Calculations with VASP at the LDA level are used to find the biaxial strain in the (110) plane at which Mg2CdHg2Te5 (I-4m2) has an in-plane stress of 1.054 GPa ± 0.100 GPa. The permitted settings are -3, -1.5, +1.5 and +3 %. No other values can be requested.

The search starts at -3 %, which gives -1.276 GPa.

+1.5 % is chosen next. The value so far is too low, and more stretching needs more tensile stress. The run with +1.5 % gives 0.559 GPa.

The last two runs, joined by a straight line, give an estimate of +2.7 %. At +3 %, the nearest setting available, the result is 1.063 GPa.

With 1.063 GPa at +3 %, the target of 1.054 GPa is met after three runs.